The task is to find the pressure at which MnFeO3 (R3c) has a volume per atom of 9.320 Å³, to within 0.050 Å³. The calculations use PBEsol in VASP 6.6.1. The choice of settings is limited to 0, 3, 6 and 12 GPa.

The search begins at 0 GPa, with a result of 9.470 Å³.

So far the result is too high. We know that pressure lowers the volume per atom. This points to 6 GPa as the next setting, which gives 8.467 Å³.

Between 0 GPa and 6 GPa the target must be reached, so 3 GPa comes next. It gives 9.344 Å³.

The deviation from the target of 9.320 Å³ is within the tolerance, so no further runs are needed.

The exact value 9.320 Å³ would lie at about 3.08 GPa, interpolating between the runs.

The table below lists all runs described above, in the order in which they were made.

```
pressure (GPa)  volume per atom (Å³)
0                              9.470
6                              8.467
3                              9.344
```